# Searching crystals that contain arsenic for a target Young's modulus

This section identifies which of 11 crystals that contain arsenic has a Young's modulus of 101.48 GPa, within 4.00 GPa. We calculated candidates one by one with PBEsol in GPAW.

Earlier calculations give the mean nearest-neighbour distance of every candidate. These values are listed below.

| candidate | mean nearest-neighbour distance (Å) |
|---|---|
| ZnCdSn2As4 (I-4) | 2.52 |
| ZnPbAsP (P3m1) | 2.48 |
| K4AgAuAs2 (C2/m) | 2.94 |
| K4ZnAs2 (R-3m) | 2.89 |
| BaHgAsF (P4/nmm) | 2.73 |
| AlGa2As3 (Imm2) | 2.46 |
| Al3GaB2As6 (P31m) | 2.24 |
| In2AsP (R3m) | 2.57 |
| Ga2AsP (P-4m2) | 2.41 |
| GaAlAs2 (R3m) | 2.46 |
| NbAs2 (I4/mmm) | 2.75 |

We guided the choice by a trend seen in earlier results for crystals that contain arsenic. Those with a larger mean nearest-neighbour distance mostly show a lower Young's modulus.

The first candidate is K4ZnAs2. Its Young's modulus is 20.88 GPa. The result falls short of the target. In2AsP, with its smaller mean nearest-neighbour distance of 2.57 Å, gives 75.58 GPa. The linear estimate for the mean nearest-neighbour distance is 2.42 Å. Among those left, Ga2AsP is closest, at 2.41 Å. Its value is 115.29 GPa. A linear estimate places the target near a mean nearest-neighbour distance of 2.47 Å. The closest remaining candidate is ZnPbAsP, with 2.48 Å, which gives 58.15 GPa. To raise the result, we chose AlGa2As3, whose mean nearest-neighbour distance is smaller (2.46 Å). This gives 103.00 GPa. The result lies within the tolerance. This crystal is the one sought for a target of 101.48 GPa, found after five runs.